## Tuning the transverse strain of ZnS (zinc blende) by strain along [111] under uniaxial stress

Runs with PET-MAD-S 1.6 in UPET are used to find the strain along [111] under uniaxial stress at which ZnS (zinc blende) reaches a transverse strain of 0.5 %. A deviation of up to 0.1 % is accepted. The runs are limited to -2, -1, +1 and +2 %.

At -1 %, the first run yields 0.2 %. The value so far is too low. We know that a crystal that is stretched in one direction usually shrinks across it. This points to -2 % as the next setting. It gives 0.5 %. This falls within the tolerance of the target value, 0.5 %. The search ends after two runs.